Adjustment of biaxial strain in the (100) plane to reach the required band gap of AlB3N4 (P-4m2)

Calculations with LDA in CP2K 2026.2 were run to find the biaxial strain in the (100) plane that brought the band gap of AlB3N4 (P-4m2) to 3.125 eV within 0.010 eV. Before these calculations, all structures were relaxed with PBEsol. The calculations could be set up at -2.25, -1.5, -0.75 and 0 % and at no other settings.

The starting point was -2.25 %. The result was 2.974 eV. The initial setting was at one end of the range, and the result was too low. All remaining candidates lay on one side of it. The next run used -0.75 % and gave 3.132 eV. This was within the tolerance, and the search ended after two runs. Interpolation between the runs placed the exact value of 3.125 eV at about -0.816 %.